The task is to find, among 10 crystals of space group R-3m that contain nitrogen, one with a minimum optical phonon frequency of 102 cm⁻¹ within 6 cm⁻¹. Candidates are calculated one by one with PBEsol in GPAW 26.7.0.

The table gives the mean nearest-neighbour distance of the candidates, known from earlier calculations.

| candidate | mean nearest-neighbour distance (Å) |
|---|---|
| MgGeN2 | 2.080 |
| MgCN2 | 1.471 |
| ZnSiN2 | 1.988 |
| ZnGeN2 | 2.077 |
| YInN2 | 2.369 |
| Ba2NCl | 2.902 |
| ZrVN2 | 2.139 |
| CdCN2 | 1.513 |
| SrCN2 | 1.580 |
| BaZrN2 | 2.399 |

Earlier results for crystals of space group R-3m that contain nitrogen show that those with a larger mean nearest-neighbour distance mostly have a lower minimum optical phonon frequency. This guides the choice among the candidates.

For the first candidate, Ba2NCl, the minimum optical phonon frequency comes out as 68 cm⁻¹. This is too low, so the next candidate has a smaller mean nearest-neighbour distance: BaZrN2, at 2.399 Å. It gives 37 cm⁻¹. The result for BaZrN2 moved away from the target, against the rule of thumb, so the mean nearest-neighbour distance is not all that counts. To raise the result, a crystal with a smaller mean nearest-neighbour distance is taken: ZnSiN2 (1.988 Å). Its result is 104 cm⁻¹. Its result meets the target of 102 cm⁻¹ within the tolerance, and the search among the crystals ends.